### Selection of crystals of space group I-4m2 by band gap

This entry searches 10 crystals of space group I-4m2 for a band gap of 1.20 eV, within 0.05 eV. Each candidate is calculated in turn with r2SCAN in the unnamed plane-wave code.

Earlier calculations give the volume per atom of each candidate. They are listed below.

```
candidate,volume per atom (Å³)
GeSb2Te4,31.8
GaP,20.2
Sc8H,22.7
InAs,28.5
Zn3SO2,14.0
Nb3Au2H,15.5
Al3SbP2,23.2
InP,25.2
HgTe,28.0
B3AsN2,8.2
```

The choice is guided by earlier results for crystals of space group I-4m2. In these, a larger volume per atom mostly comes with a smaller band gap.

1. First candidate: HgTe, with a band gap of 0.00 eV.
2. This is too low. A crystal with a smaller volume per atom is next: Zn3SO2, with 14.0 Å³. It gives 0.98 eV.
3. The last two points, joined by a straight line, reach the target near a volume per atom of 10.9 Å³. B3AsN2 is the nearest candidate left (8.2 Å³). It gives 1.19 eV.

This crystal is the match. The search took three runs.